The search covers 11 crystals of space group Pmc2_1 that contain platinum, of which one with a Young's modulus of 138.61 GPa, to within 5.00 GPa, is required. Each candidate is calculated individually with PET-OMat-S in UPET. The candidates, together with their mean nearest-neighbour distances from earlier calculations, are listed below.

```
candidate  mean nearest-neighbour distance (Å)
NiPdPtSi                                 2.360
PdPtGe2                                  2.512
PtIrSi2                                  2.423
Al2CoPt                                  2.458
TaPt2Si3                                 2.477
Pt2WSi3                                  2.454
Ta3NbPt2                                 2.699
ZrPtGe2                                  2.625
CoPtSi2                                  2.317
TiPtSi2                                  2.500
TiPtGe2                                  2.570
```

Previous results for crystals of space group Pmc2_1 that contain platinum indicate that the Young's modulus is mostly lower where the mean nearest-neighbour distance is larger. This relation informs the selection.

The first candidate is CoPtSi2, for which the Young's modulus comes out as 215.61 GPa.

To lower the result, the search moves to a larger mean nearest-neighbour distance, selecting TaPt2Si3 (2.477 Å). The value obtained is 204.30 GPa.

This result is too high, so a crystal with a larger mean nearest-neighbour distance is taken next: ZrPtGe2, with a mean nearest-neighbour distance of 2.625 Å. It gives 97.50 GPa.

A linear estimate from the last two results suggests a mean nearest-neighbour distance of roughly 2.568 Å. Among the candidates left, TiPtGe2 (2.570 Å) is nearest, and its calculation yields 106.23 GPa.

The result lies below the target. A candidate with a smaller mean nearest-neighbour distance is therefore selected, namely TiPtSi2, at 2.500 Å, and its calculation yields 137.69 GPa.

This identifies the crystal sought, and the search concludes after five runs.